**Matching a set mean nearest-neighbour distance within crystals of space group P3m1 that contain arsenic**

Candidates: 10 crystals of space group P3m1 that contain arsenic. Target: a mean nearest-neighbour distance of 2.57 Å, within 0.02 Å. Method optB86b-vdW, code VASP 6.6.1, one candidate per run.

Each candidate's mean atomic mass is available in advance, as listed here.

```
candidate,mean atomic mass (u)
AlIn2As3,80.2
AlInSbAs,84.6
Ga6SbAs3P2,68.9
B3As2N,32.7
B3SbAs2,50.7
WAsBr,112.9
Al6SbAs3P2,47.5
GaIn2Sb2As,103.0
In6SbAs3P2,91.4
Ga3AlAs4,67.0
```

In earlier results for crystals of space group P3m1 that contain arsenic, the mean nearest-neighbour distance is mostly larger when the mean atomic mass is higher. This is used to choose the next candidate.

1. The first candidate is Ga6SbAs3P2, with a calculated mean nearest-neighbour distance of 2.44 Å.
2. The result falls short of the target. Next is a crystal with a higher mean atomic mass, AlIn2As3 (80.2 u), which gives 2.56 Å.

This is the crystal sought, and the search ends.